### Biaxial strain in the (001) plane needed for a given isotopically pure lattice thermal conductivity at 300 K in AlP (zinc blende)

We search for the biaxial strain in the (001) plane that brings the isotopically pure lattice thermal conductivity at 300 K of AlP (zinc blende) to 82.9 W/(m K). The tolerance is 0.2 W/(m K). All runs use PBEsol in GPAW 26.7.0. We can run at -1, 0, +1 and +2 %. No other settings are possible.

At 0 %, the first run yields 84.3 W/(m K). Too high so far. To find the direction, we try -1 %. The result is 84.7 W/(m K).

Wrong direction. The next run goes to the other side, at +2 %, and yields 80.9 W/(m K). Since the target falls between the results at 0 % and +2 %, +1 % comes next. There the value is 83.0 W/(m K). The result lies within the tolerance. No further runs are needed.

All runs described above are listed here in order.

```
strain (%)  lattice thermal conductivity at 300 K, single isotopes (W/(m K))
0                                                                       84.3
-1                                                                      84.7
2                                                                       80.9
1                                                                       83.0
```